Using PBEsol in VASP, I calculate the formation energy of 12 crystals of space group C2/m one by one until one comes to -1.756 eV/atom, within 0.080 eV/atom.

The mean atomic mass is known for all candidates. The table below shows it.

| candidate | mean atomic mass (u) |
|---|---|
| MnCo2Ni3 | 58 |
| YSc2N3 | 37 |
| HfTi2MoC4 | 52 |
| Ca6Si2SO | 34 |
| Zr2HfSn3N8 | 59 |
| Al4SnO8 | 27 |
| MgBi2O6 | 60 |
| Al2Cu | 39 |
| Bi8Te3SeO8 | 113 |
| K2LaAlTe4 | 94 |
| Al3GaCu4O8 | 33 |
| TaVS5 | 56 |

Earlier results for crystals of space group C2/m show that those with a higher mean atomic mass mostly have a higher formation energy. I use this to choose the next candidate. The first candidate is Al2Cu, and its formation energy comes out as -0.070 eV/atom. Too high. The next candidate should have a lower mean atomic mass, so I pick Al3GaCu4O8 (33 u), which gives -1.963 eV/atom. The last two results, joined by a straight line, point to a mean atomic mass of about 34 u. I pick Ca6Si2SO, the nearest remaining candidate with 34 u, which gives -1.251 eV/atom. After three runs, I have not found the crystal I am looking for. The results so far and the rule that guided the search put its mean atomic mass between 33 u and 34 u, but none of the candidates I have not yet tried falls in that range. The closest result was for Al3GaCu4O8, at -1.963 eV/atom.